### Target mean nearest-neighbour distance of AlN (zinc blende): determination of the required thickness of a film with (110) faces

The thickness of a film with (110) faces at which the mean nearest-neighbour distance of AlN (zinc blende) reaches 1.8695 Å within 0.0007 Å is sought. It is determined by MEAM calculations with LAMMPS. Runs are restricted to 6.2, 10.8, 15.5 and 20.1 Å, and no other settings can be used.

The calculation at 20.1 Å yields 1.8831 Å. A result above the target was obtained at the very first setting, which lay at one end of the range. Only one direction was therefore left open, and 10.8 Å was run next, giving 1.8776 Å.

Not far enough yet. The next run is made further on, at 6.2 Å, and gives 1.8693 Å. Since the target is reached within the tolerance, the search is complete.